### Share of Sn replaced by Hf and the density of SiGeSn2O8 (Immm)

The task is to find the share of Sn replaced by Hf at which the density of SiGeSn2O8 (Immm) reaches 6.3 g/cm³, within 0.1 g/cm³. PBE calculations in GPAW 26.7.0 provide the answer. The setup permits calculations at 0, 25, 50, 75 and 100 % and at no other settings.

Starting at 0 %, the result is 6.1 g/cm³. The first run takes the outermost setting and undershoots the target. With settings available on one side only, 50 % comes next and produces 6.7 g/cm³.

A linear estimate from the last two results points to roughly 17 %, so the next run goes to 25 %, the closest available setting, and returns 6.4 g/cm³. This lies within the tolerance around the target of 6.3 g/cm³, so the search stops after three runs.